## Looking through crystals with the zinc-blende structure for the lattice parameter a we are after

We have 14 crystals with the zinc-blende structure. We want one with a lattice parameter a of 4.870 Å, give or take 0.070 Å. Each candidate is calculated separately with MACE-MPA-0 in MACE.

The mean atomic mass is available for all candidates. Here are the values:

```
candidate  mean atomic mass (u)
WP                       107.41
InSb                     118.29
AgSe                      93.42
NbC                       52.46
FeN                       34.93
BiP                      119.98
BSb                       66.28
VSi                       39.51
AlSb                      74.37
TiGe                      60.25
BeS                       20.54
NiSe                      68.83
GaSb                      95.74
TlAs                     139.65
```

We can lean on earlier results for crystals with the zinc-blende structure. In those, the lattice parameter a is mostly larger where the mean atomic mass is higher. So we pick candidates with that in mind.

First up is TiGe, which gives 5.908 Å. The value is above the target. Next comes a crystal with a lower mean atomic mass: BeS, at 20.54 u. Its result is 4.860 Å. That is close enough to the target. This crystal is the one, and it took two runs to find.